Question: at which biaxial strain in the (110) plane does the mean nearest-neighbour distance of CsCaCl3 (cubic perovskite) reach 2.9091 Å, within 0.0010 Å? We answer it with calculations using PET-MAD-S 1.6+D3(BJ) in UPET. The available settings are -3, -1.5, 0, +1.5 and +3 %. There are no runs at any other setting.

We start at −1.5 %. That gives 2.8793 Å.

Current value: too low. The physics says that stretching a crystal usually moves its atoms apart, so the next setting is 0 %, and it yields 2.9087 Å. 0 % gives 2.9087 Å, which meets the target of 2.9091 Å. That took two runs.